To find out at which share of Ni replaced by Pt the density of ScNi5 (P6/mmm) equals 15.312 g/cm³ to within 0.400 g/cm³, a series of PBEsol calculations was run in VASP 6.6.1. Only the settings 0, 20, 60, 80 and 100 % were available for the runs.

A first run was made at 20 % and gave 9.925 g/cm³. This is too low, and one run alone does not show which way to go, so a second run was made at 0 %, which gives 7.601 g/cm³. Drawing a straight line through the last two results, the target would be reached at about 66 %. The closest setting available is 60 %, and it gives 13.658 g/cm³. A straight line through the last two runs reaches the target at about 76 %, so the next run was made at the nearest available setting, 80 %, which gives 15.173 g/cm³. Since this result lies within the tolerance, the search was complete after four runs.